The aim is the pressure at which Ge2Sn2Se3S (Pm) has a minimum direct gap of 0.73 eV (tolerance 0.01 eV). Runs were done with PW91 in PySCF. The input structures are rev-vdW-DF2-relaxed. There are no runs outside 0, 1, 2, 3 and 4 GPa, so intermediate settings cannot be checked.

First run, at 0 GPa: 0.84 eV.

Too high at the extreme setting means the remaining settings are all on one side. The next run uses 2 GPa and returns 0.78 eV.

A straight line through the last two runs hits the target at about 3.7 GPa. The nearest available setting is 4 GPa, which gives 0.74 eV.

This meets the target within the tolerance. Total: three runs.